**Tuning the minimum direct gap of CaH2CClO3 (C2/m) by biaxial strain in the (001) plane**

At what biaxial strain in the (001) plane does CaH2CClO3 (C2/m) have a minimum direct gap of 5.189 eV, to within 0.010 eV? I find out with calculations in GPAW 26.7.0, using HSE06@PBE. The structures used here had been relaxed beforehand with r2SCAN, not with the method of the calculations themselves. For this question I am restricted to runs at -2, -1, 0, +1 and +2 %.

I start at −1 % and obtain 5.252 eV.

That is too high, and one run does not show which way to go, so I make a second run at +1 %. It gives 5.459 eV.

On a straight line through the last two runs the target lies at about −1.6 %, so I go to −2 %, the nearest setting on offer. It gives 5.191 eV.

The result falls inside the tolerance, and I stop the search at this point.